Which of 8 crystals of space group R3m that contain phosphorus has a band gap of 1.255 eV, within 0.050 eV, is determined by calculating the band gap for one candidate at a time with LDA in ABINIT. The geometries used here were obtained from an earlier relaxation with PBEsol. The table below lists the known mean atomic mass of each candidate.

| candidate | mean atomic mass (u) |
|---|---|
| GaAlP2 | 40 |
| K4ZnAsP | 47 |
| In2SbP | 96 |
| GaInP2 | 62 |
| Ga3InP4 | 56 |
| In2BiP | 117 |
| AlInP2 | 51 |
| GaIn3P4 | 67 |

Among crystals of space group R3m that contain phosphorus, a higher mean atomic mass has mostly gone with a smaller band gap in earlier results. The choice of candidate is guided by this.

The search starts with GaAlP2, which gives 1.453 eV. With the result too high, AlInP2 is calculated next, as its mean atomic mass of 51 u is higher. The value obtained is 1.256 eV. This is the crystal that was looked for. The search is concluded after two runs.